## Search among crystals that contain strontium for a target bulk modulus

This search looked for a bulk modulus of 73.43 GPa, within 6.00 GPa, among 12 crystals that contain strontium. The bulk modulus was computed candidate by candidate with PBEsol in the unnamed plane-wave code.

Earlier calculations had already given the mean nearest-neighbour distance for every candidate. These values are shown in the table.

| candidate | structure | mean nearest-neighbour distance (Å) |
|---|---|---|
| SrTaNO2 | I4/mcm | 2.1353 |
| Sr2SiO4 | I4/mmm | 2.0199 |
| SrCaNb2O6 | Fm-3m | 2.1658 |
| BaSrTa2O6 | P4/mmm | 2.1813 |
| SrPb2F6 | P-3m1 | 2.5164 |
| BaSrSbCl | P4/mmm | 3.2653 |
| SrLiP | P-62m | 2.8641 |
| Sr4MnPdO6 | C2/m | 2.1285 |
| BaSrZr2O6 | Fm-3m | 2.2502 |
| SrSb2O6 | P-31m | 2.0638 |
| BaSrCa2Sb2O | Imm2 | 2.7719 |
| Ba3Sr | Fm-3m | 4.1846 |

Among crystals that contain strontium, a larger mean nearest-neighbour distance had mostly gone with a lower bulk modulus in earlier results. The search used this as a guide, within crystals that contain strontium only.

1. For Sr4MnPdO6, the first candidate, the result was 107.14 GPa.
2. Above target, so the search moved to a larger mean nearest-neighbour distance: SrPb2F6 (2.5164 Å) gave 74.91 GPa.

This crystal met the target, so the search stopped here.